We had 9 crystals of space group F-43m and wanted one with a maximum zone-centre phonon frequency without LO shift of 764.23 cm⁻¹, give or take 30.00 cm⁻¹. Each candidate took its own SevenNet-l3i5 calculation in SevenNet, one after the other. We already had the mean atomic mass for each candidate, as the table below shows.

| candidate | mean atomic mass (u) |
|---|---|
| NaNdMgHg | 98.0 |
| CaTiPbBiO6 | 60.0 |
| CsClO4 | 38.7 |
| SnSiO4 | 35.1 |
| MnCoNiPb | 94.9 |
| BaSrTbTaO6 | 66.1 |
| HgSO4 | 49.4 |
| In5CuSe8 | 90.7 |
| AlNiWMo | 91.4 |

Earlier work on crystals of space group F-43m had shown that a higher mean atomic mass mostly meant a lower maximum zone-centre phonon frequency without LO shift, so we chose accordingly.

1. The search began with NaNdMgHg, at 142.36 cm⁻¹.
2. The value was too low. Next came BaSrTbTaO6, a crystal with a lower mean atomic mass (66.1 u), and it gave 817.04 cm⁻¹.
3. It was too high, so we went for a crystal with a higher mean atomic mass. That was In5CuSe8, at 90.7 u, and it came out at 187.90 cm⁻¹.

Here is how this one ended. We were aiming for 764.23 cm⁻¹, and by then the results and the search rule had narrowed the mean atomic mass to the range from 66.1 u to 90.7 u. None of the candidates still untried fell inside it, so the search stopped. The closest value came from BaSrTbTaO6, with 817.04 cm⁻¹.